Finding the strain along [100] under uniaxial stress that gives W3MoTe4Se4 (Pm) a chosen density

For W3MoTe4Se4 (Pm) we are looking for the strain along [100] under uniaxial stress that gives a density of 8.851 g/cm³, with a tolerance of 0.010 g/cm³. The calculations use rev-vdW-DF2 in VASP. The list of possible settings is short: -2.4, -1.2, 0, +1.2 and +2.4 %. Nothing outside that list can be run.

The first run is at +1.2 %, and it gives 8.729 g/cm³. The result is too low. It helps to recall that stretching a crystal usually lowers its density. Following that, we try -1.2 %, which gives 8.854 g/cm³. The answer is -1.2 %, with 8.854 g/cm³. That makes two runs altogether. Interpolating between the runs, the value of exactly 8.851 g/cm³ would sit at about -1.14 %.